Our goal is a lattice parameter b of 5.34 Å for Ta3Nb3Sn2 (Pmm2), within 0.01 Å, and the setting we can change is the share of Nb replaced by Zr. We find it by running PET-MAD-S 1.6 calculations in UPET 0.3.1. It helps to know from the start that runs are possible only at 0, 33.3, 66.7 and 100 % and at no setting in between.

We begin at 100 %. This first run gives 5.49 Å. With 33.3 %, the next run gives 5.37 Å. We chose this setting because the first run, made at one end of the range, gave a value that was too high, which leaves only the settings on one side.

We are closer now, though not yet there. Continuing the same way to 0 % gives 5.34 Å. This is within the tolerance, so we stop. In total the search needed three runs.